This search covers 8 crystals of space group P4/mmm. The target maximum instantaneous d-shell moment is 1.79 μB, with a tolerance of 0.02 μB. One candidate at a time is calculated with PBEsol+DMFT, using w2dynamics 1.1.5 on the bands of Quantum ESPRESSO 7.5. Before these calculations, the structures were relaxed with another method. That method was r2SCAN. The DMFT results are for the paramagnetic state at 600 K. We already have the maximum lasting d-shell moment of each candidate from earlier calculations. The values are as follows.

| candidate | max. lasting moment of a d shell (μB) |
|---|---|
| Ba2TiRuO6 | 1.0 |
| MgZr2Ti | 0.1 |
| TiAlN2 | 0.1 |
| TaRuPb2O6 | 0.5 |
| TiTaAl6 | 0.1 |
| VIr | 0.3 |
| FeNiPt2 | 2.8 |
| In4NiPd | 0.0 |

Earlier results for crystals of space group P4/mmm show a pattern. Those with a larger maximum lasting d-shell moment mostly have a larger maximum instantaneous d-shell moment. This guides our choice among them. The search begins with TaRuPb2O6, which gives 1.35 μB. The value lies below the target. So the next candidate should have a larger maximum lasting d-shell moment. We take Ba2TiRuO6, whose maximum lasting d-shell moment is 1.0 μB. The result is 1.78 μB. The result lies within the tolerance. So this is the crystal sought.